To find where the mean nearest-neighbour distance of Ga5InAs6 (Pmm2) comes to 2.4559 Å, within 0.0010 Å, we vary the shear strain between [001] and [100] and calculate each setting with PBEsol in VASP. Only the settings 0, +2.25, +4.5 and +6.75 % are available for calculation.

The search opens at 0 % with a result of 2.4642 Å. The search starts at an extreme setting, and the value there is too high. That leaves only one direction to go. Setting +2.25 % comes next and yields 2.4596 Å. Drawing a straight line through the two latest points puts the target near +4.1 %. At +4.5 %, the nearest setting we can use, the value is 2.4531 Å. The search ends without a match. Settings +2.25 % and +4.5 % sit next to each other and their results enclose the target of 2.4559 Å, but each falls outside the tolerance. The best available is +4.5 %, giving 2.4531 Å. Interpolating linearly between the two puts the target at roughly +3.5 %.